At which biaxial strain in the (110) plane does the volume per atom of NiSi2 (fluorite) reach 12.849 Å³, within 0.020 Å³? HISS calculations in the unnamed plane-wave code answer this. Runs are possible at 0, +0.75, +1.5 and +2.25 %, and at no other setting.

At +1.5 %, the first calculation yields 12.960 Å³. The current result is too high. We use the fact that stretching a crystal usually gives it more volume and choose +0.75 % as the next setting. This run gives 12.837 Å³. This matches the target 12.849 Å³ within the tolerance, so no further run is needed. The search uses two runs. If we interpolate between the runs, the value reaches exactly 12.849 Å³ at about +0.823 %.